### Searching crystals that contain fluorine for a target Debye temperature

Which of 11 crystals that contain fluorine has a Debye temperature of 245 K, within 10 K? Candidates were calculated one after another with LDA in Quantum ESPRESSO 7.5. As a starting point, the following table gives the mean nearest-neighbour distance of each candidate from earlier calculations.

| candidate | mean nearest-neighbour distance (Å) |
|---|---|
| NaF (rock salt) | 2.261 |
| BaGaO2F (P4/mmm) | 2.127 |
| Ba2ScGaO4F2 (I4/mmm) | 2.147 |
| CaF2 (fluorite) | 2.306 |
| KF (rock salt) | 2.578 |
| LiF (rock salt) | 1.951 |
| BaF2 (fluorite) | 2.631 |
| BaHF (half-Heusler) | 2.642 |
| BaCd3F8 (Pm-3m) | 2.355 |
| RbF (rock salt) | 2.731 |
| HgF2 (fluorite) | 2.365 |

Guided by earlier results for crystals that contain fluorine, candidates were chosen on the basis that a larger mean nearest-neighbour distance mostly goes with a lower Debye temperature among them. The first candidate, BaGaO2F, gives a Debye temperature of 512 K. Next, KF was chosen for its larger mean nearest-neighbour distance of 2.578 Å, since the previous value was too high. It yields 355 K. Being too high, the value calls for a larger mean nearest-neighbour distance. For RbF, with 2.731 Å, the result is 241 K. No other candidates were needed, because this crystal meets the target of 245 K within the tolerance.